Among 10 crystals of four elements, I looked for one with a formation energy of -2.019 eV/atom, give or take 0.090 eV/atom. Each candidate was calculated separately with PBEsol in SIESTA. For each candidate, the mean atomic mass is already available:

| candidate | structure | mean atomic mass (u) |
|---|---|---|
| ZrHfCN | P2/m | 74 |
| Co2Pt2SiSn3 | Pm | 112 |
| InAgAuPd | F-43m | 132 |
| K2ZrMoO6 | P4/mmm | 36 |
| BaNa2BrN | P4/mmm | 55 |
| TiPt3Si3Ge | Pm | 99 |
| Cs2TiBr3Cl3 | R3m | 73 |
| Co2NiMo2Si4 | P3m1 | 53 |
| Sr2NbRuO6 | I4/m | 47 |
| Ba2NbSbO6 | P4/mmm | 59 |

For crystals of four elements, earlier results suggest that those with a higher mean atomic mass mostly have a higher formation energy too. That helps narrow down which candidate to try.

First up: Ba2NbSbO6, with a formation energy of -2.583 eV/atom.

That's too low, so next is a crystal with a higher mean atomic mass: Cs2TiBr3Cl3, at 73 u. It gives -1.966 eV/atom.

This crystal fits -2.019 eV/atom, which means the search is over after two runs.